Target for this series: a basal-plane Drude plasma energy of 8.643 eV for Al2Cu (I4/mcm), within 0.010 eV, by adjusting the strain along [001] under uniaxial stress. Calculations are done with PBEsol in the unnamed code. It should be recorded that runs were possible at -1.2, 0, +1.2 and +2.4 % and at no other settings.

The series began at -1.2 %, with a result of 8.350 eV. Because the first run was made at the extreme setting and its result was too low, the search can proceed in one direction only. The run at 0 % followed and gave 8.493 eV.

A linear estimate from the last two results places the target near +1.3 %. The run at +1.2 %, the closest setting available, gave 8.526 eV. The result moved towards the target without reaching it. A run further on, at +2.4 %, gave 8.637 eV. This result falls within the accepted tolerance around the target of 8.643 eV. No further setting was tested.